Target: an in-plane stress of −11.40 GPa for Rh (fcc), within 1.00 GPa. The setting varied is biaxial strain in the (110) plane, and each run uses MEAM in LAMMPS 22 Jul 2025. The available settings are limited to -2, -1, +1 and +2 %.

The search starts at −1 %, which gives −5.80 GPa. Current value: too high. As more stretching needs more tensile stress, the search turns to −2 %, which returns −11.97 GPa.

That meets the target of −11.40 GPa within the tolerance, and the search stops after two runs. Interpolation between the runs puts exactly −11.40 GPa at about −1.91 %.